# Finding the strain along [001] under uniaxial stress that gives SiO2 (P4_12_12) a chosen volume per atom

Our task is to find the strain along [001] under uniaxial stress at which SiO2 (P4_12_12) has a volume per atom of 16.049 Å³, within 0.030 Å³. Calculations with AM05, run in VASP, will answer it. The choice is restricted to 0, +1, +2 and +3 %, since these are the only settings at which a run can be made.

The first run, at 0 %, gives 15.455 Å³. So far the value is too low. Physics gives a clear hint here: stretching a crystal usually gives it more volume. Following that hint, we move to +2 % and obtain 15.842 Å³.

Drawing a straight line through the last two results, we expect the target at roughly +3.1 %. We run at +3 %, the closest available setting, and obtain 16.068 Å³. This meets the tolerance, and no further runs are needed.

All of these runs are gathered in the table that follows, listed in the order in which they were done.

| strain (%) | volume per atom (Å³) |
|---|---|
| 0 | 15.455 |
| 2 | 15.842 |
| 3 | 16.068 |